The target is a density of 3.8 g/cm³, within 0.2 g/cm³, among 11 crystals of two elements. Calculations with r2SCAN in the unnamed plane-wave code were done for one candidate at a time.

The mean atomic mass was already available for all the candidates and is listed below.

```
candidate,structure,mean atomic mass (u)
CsI,NiAs type,129.91
BiSe3,Cu3Au type,111.47
SiO2,P6_522,20.03
InSe,CsCl type,96.90
GeS,Cmcm,52.34
TiSi,Pnma,37.98
CuSb,zinc blende,92.65
KI,NiAs type,83.00
CsH,I4mm,66.96
TiAl,R-3m,37.42
Ca2F,P6/mmm,33.05
```

Earlier results for crystals of two elements show that those with a higher mean atomic mass mostly have a higher density, and this was used to guide the choice of candidates.

1. I began with GeS, which gives 4.2 g/cm³.
2. Since the result is too high, I moved to TiSi, whose mean atomic mass is lower at 37.98 u, and this gives 4.3 g/cm³.
3. For TiSi the value went the wrong way, which shows that the mean atomic mass does not decide everything. The search carries on from here. Since the result is too high, I moved to TiAl, whose mean atomic mass is lower at 37.42 u, and this gives 3.9 g/cm³.

The result is within the tolerance of the target, which means this is the crystal being looked for. The search took three runs.